The search covers 10 crystals that contain sulfur and looks for a volume per atom of 26.5 Å³ ± 0.4 Å³. Each candidate gets its own r2SCAN calculation in VASP. Already known for each candidate is the mean atomic mass, listed here:

| candidate | structure | mean atomic mass (u) |
|---|---|---|
| AlGaIn2S6 | R3 | 51.9 |
| SrAg2SnS4 | C2/m | 68.8 |
| NaLiH2S2 | Pm | 16.0 |
| MnCu2SiS4 | Pmn2_1 | 42.3 |
| YAgS2 | R-3m | 65.2 |
| SiS2 | rutile | 30.7 |
| Cd2SeS | I2_12_12_1 | 84.0 |
| Sc4Cu4Se7S | Imm2 | 63.7 |
| CdHgSeS | R3m | 106.0 |
| Ga4CdAs4S | R3m | 72.3 |

In crystals that contain sulfur, a higher mean atomic mass usually comes with a larger volume per atom, according to earlier results. The search relies on this.

The candidate MnCu2SiS4 goes first and gives 18.4 Å³.

The result falls short of the target. We move to a higher mean atomic mass and pick CdHgSeS (106.0 u), which gives 27.5 Å³.

Since the value is too high, we choose Ga4CdAs4S, whose mean atomic mass is lower at 72.3 u. Its result is 23.2 Å³.

The value is too low. Next comes Cd2SeS, with a higher mean atomic mass of 84.0 u, and it gives 27.1 Å³.

The search ends without a match. The results so far and the search rule place the wanted crystal at a mean atomic mass between 72.3 u and 84.0 u, but no untried candidate falls in that range. The closest result is that of Cd2SeS, at 27.1 Å³.